The defect formation energy of point defects in crystals that contain gallium and the search for a target value

The aim was to find, among 10 point defects in crystals that contain gallium, a crystal with a defect formation energy of 3.60 eV within 0.10 eV. Calculations used PBEsol in GPAW, one candidate after another.

Earlier calculations give the outward shift of the neighbours of every candidate. These values are listed below.

| candidate | crystal structure | defect | mean outward shift of neighbours (Å) |
|---|---|---|---|
| LiGa2CuS4 | I-42m | Cu-on-Li antisite, cell of 32 atoms | -0.076 |
| Ga2SbAs | R3m | As vacancy, cell of 27 atoms | -0.625 |
| Al2Ga3In2As7 | Cm | In-on-Al antisite (site 2 of 2), cell of 28 atoms | 0.129 |
| MnGa2S4 | I-4 | Ga vacancy (site 2 of 2), cell of 34 atoms | -0.342 |
| Al3Ga5As8 | Cm | As-on-Ga antisite (site 1 of 5), cell of 32 atoms | 0.105 |
| AlGa4As5 | R3m | Ga vacancy (site 3 of 4), cell of 29 atoms | -0.268 |
| Ga6SbAs5 | Cm | As vacancy (site 5 of 5), cell of 23 atoms | -0.158 |
| GaInAs2 | P3m1 | As vacancy (next to 1 Ga and 3 In), cell of 35 atoms | -0.244 |
| Ga3Bi2As | Imm2 | Ga-on-As antisite, cell of 30 atoms | -0.029 |
| AlGaInAs3 | Imm2 | As vacancy (next to 2 Al and 2 Ga), cell of 29 atoms | -0.203 |

Earlier results for point defects in crystals that contain gallium show that those with a larger outward shift of the neighbours mostly have a lower defect formation energy. We used this to guide the choice.

1. The first candidate is the Ga vacancy in AlGa4As5. Its defect formation energy is 3.31 eV.
2. To raise the result, we chose the Ga vacancy in MnGa2S4, whose outward shift of the neighbours is smaller (-0.342 Å). This gives 3.67 eV.

The result lies within the tolerance. This crystal is the one sought for a target of 3.60 eV, found after two runs.